Find the biaxial strain in the (110) plane that brings the minimum direct gap of GeO2 (rutile) to 2.545 eV within 0.030 eV. Calculations use HSE06@PBE in GPAW 26.7.0. Structural relaxation had been carried out beforehand with PBE. Calculations can only be run at the following settings: 0, +0.75, +1.5 and +2.25 %.

The first run, at 0 %, gives 2.963 eV.
The first run, at the outermost setting, gave a value that is too high. With that, the search can only move in one direction. Next comes +1.5 %, with a result of 2.562 eV.
This is within the tolerance of the target, so the search ends here.